**Biaxial strain in the (001) plane needed for a given density in Al7CuRu8 (I4/mmm)**

Which biaxial strain in the (001) plane gives Al7CuRu8 (I4/mmm) a density of 8.135 g/cm³, to within 0.006 g/cm³? PET-OMat-S runs in UPET 0.3.1 settle this. Only the settings 0, +0.5, +1 and +1.5 % are available for runs.

The search starts at +1 %, which gives 8.100 g/cm³. So far the value is too low, and stretching a crystal usually lowers its density. Hence the next run uses +0.5 %. Result: 8.138 g/cm³.

This matches the target of 8.135 g/cm³ within the tolerance, so the search ends after two runs. Exactly 8.135 g/cm³ would lie at about +0.539 %, by interpolation between runs.